This section seeks, among 12 crystals of space group P4mm that contain copper, one whose density of states near the Fermi level is 0.80 states/eV per atom within 0.02 states/eV per atom. Each candidate is calculated in turn with LDA in VASP. From earlier calculations, the volume per atom is available for every candidate. These values appear in the table that follows.

```
candidate,volume per atom (Å³)
NbCuPtRu,14.251
Ti2CuPt,14.256
CuSnO2,14.698
TiAlCu2,13.015
TiNb2Cu6Pt,13.074
TiCu2Mo,13.291
Al2CuAg,14.473
TiNb2CoCu6,12.592
Ti2CuAu,14.715
CoNiCu2,10.470
TiNb2NiCu6,12.647
CuPt,12.952
```

For crystals of space group P4mm that contain copper, earlier results indicate that a larger volume per atom usually comes with a lower density of states near the Fermi level. The search uses this as a guide.

For CuPt, the first candidate, the density of states near the Fermi level comes out as 0.75 states/eV per atom. Too low a result points to a smaller volume per atom, and TiNb2NiCu6, at 12.647 Å³, is calculated next, yielding 0.80 states/eV per atom. Here the tolerance is met, and this crystal is the one that was looked for.